Target: a density of 5.717 g/cm³ for MoSeO4 (Cmmm), within 0.010 g/cm³, set by pressure. Runs use PET-OMat-S in UPET 0.3.1. The accessible settings are limited to 0, 2.5, 5 and 7.5 GPa.

A first run at 0 GPa yields 5.519 g/cm³. The current value is too low. It is known that pressure raises the density, so the search moves to 2.5 GPa and obtains 5.597 g/cm³. A linear estimate from the last two runs puts the target near 6.3 GPa. The closest setting available is 7.5 GPa, which gives 5.744 g/cm³. With the target between the results at 2.5 GPa and 7.5 GPa, the next run at 5 GPa gives 5.672 g/cm³. No setting meets the tolerance. The target 5.717 g/cm³ lies between the results for 5 GPa and 7.5 GPa, but neither is close enough. The nearest is 7.5 GPa, with 5.744 g/cm³. Linear interpolation reaches the target at about 6.6 GPa.

Below, the same runs appear in the order in which they were carried out.

| pressure (GPa) | density (g/cm³) |
|---|---|
| 0 | 5.519 |
| 2.5 | 5.597 |
| 7.5 | 5.744 |
| 5 | 5.672 |